We seek the share of Na replaced by Li that brings the volume per atom of NaBr (rock salt) to 21.681 Å³, within 0.300 Å³, using PBEsol calculations in Quantum ESPRESSO. Runs can be made only at 0, 25, 50, 75 and 100 %.

The first run is at 0 % and gives 26.128 Å³. Since the first run already sat at an end of the range and came out too high, every remaining candidate lies on one side of it. Next: 50 %. Result: 23.246 Å³. By a straight line through the last two points, the target lies at about 77 %. Next run at 75 %, the nearest possible setting, gives 21.621 Å³. The result lies within the tolerance around the target 21.681 Å³. The search stops after three runs.